Screening crystals that contain aluminium for a target longitudinal speed of sound

This search goes through 13 crystals that contain aluminium one at a time, calculating the longitudinal speed of sound with SevenNet-0 in SevenNet, until one reaches 5.603 km/s within 0.100 km/s.

Values of volume per atom already calculated for the candidates:

| candidate | volume per atom (Å³) |
|---|---|
| Ca2TaAlO6 (Fm-3m) | 11.6 |
| La2LuAlO6 (C2/m) | 12.9 |
| LaScAlBiO6 (R3) | 13.4 |
| La3TiAl2O9 (Cmmm) | 11.5 |
| AlRhRu (Pmmm) | 17.2 |
| AlGaCdS4 (I-4) | 23.5 |
| GaAlAs2 (I-42d) | 23.7 |
| AlB5Sb6 (Cm) | 19.8 |
| Al2GaInO6 (Pm) | 11.1 |
| ZrHf3Al12 (Amm2) | 17.3 |
| Al12SbAs2P9 (Cm) | 21.8 |
| Nb6AlIn (Pm-3) | 18.4 |
| YAlO3 (R3m) | 12.1 |

For crystals that contain aluminium, earlier data show a lower longitudinal speed of sound mostly accompanying a larger volume per atom. That trend informs which candidate comes next.

We begin with Ca2TaAlO6. Its longitudinal speed of sound is calculated as 7.449 km/s.

As the result is above the target, the next candidate should have a larger volume per atom. AlB5Sb6, at 19.8 Å³, comes out at 4.979 km/s.

On a straight line through the last two results, the target would lie at a volume per atom of roughly 17.7 Å³. Among the remaining candidates ZrHf3Al12 comes closest, with 17.3 Å³. It gives 4.963 km/s.

Against expectation, ZrHf3Al12 lands further from the target. Volume per atom is evidently not the only factor, and the search continues. Since that is too low, LaScAlBiO6 is run next for its smaller volume per atom (13.4 Å³). It gives 5.350 km/s.

That is too low, so a crystal with a smaller volume per atom is next: YAlO3, whose volume per atom is 12.1 Å³. It gives 7.610 km/s.

A straight line through the last two results puts the target at a volume per atom of about 13.3 Å³. Of those left, La2LuAlO6 (12.9 Å³) is nearest, and it gives 5.559 km/s.

This crystal meets the target of 5.603 km/s, so no further candidates need checking.